### Picking, from films with (11-20) faces, a crystal with a chosen surface energy

Problem: which of 12 films with (11-20) faces has a surface energy of 1.44 J/m², within 0.03 J/m²? The surface energy is calculated for one candidate at a time with EAM in LAMMPS. Here are the candidates together with their mean nearest-neighbour distance, taken from earlier calculations.

```
candidate        crystal structure    film  mean nearest-neighbour distance (Å)
FeCu(11-20)                   R-3m   8.7 Å                                2.505
AlCu(11-20)                WC type  12.4 Å                                2.557
Al3Ni(11-20)                  R-3m   8.5 Å                                2.541
Al3Cu(11-20)                  R-3m   7.1 Å                                2.589
AlCu2Ag2(11-20)                R3m   7.0 Å                                2.616
CoCu(11-20)                WC type   5.0 Å                                2.463
CoAg(11-20)                   R-3m   9.5 Å                                2.582
AgAu2(11-20)                 P-3m1   4.3 Å                                2.691
NiCu(11-20)                   R-3m   5.0 Å                                2.489
Al2Ni(11-20)                 P-3m1   9.7 Å                                2.460
TaAl(11-20)                   R-3m   8.8 Å                                2.753
Ag(11-20)                      hcp   7.3 Å                                2.828
```

For films with (11-20) faces, a larger mean nearest-neighbour distance mostly goes with a lower surface energy, as earlier results show. We use this to choose. For FeCu(11-20), the first candidate, the result is 1.70 J/m². Too high, then. Next is AlCu(11-20), whose mean nearest-neighbour distance of 2.557 Å is larger, and it yields 1.42 J/m². With this crystal the search ends after two runs.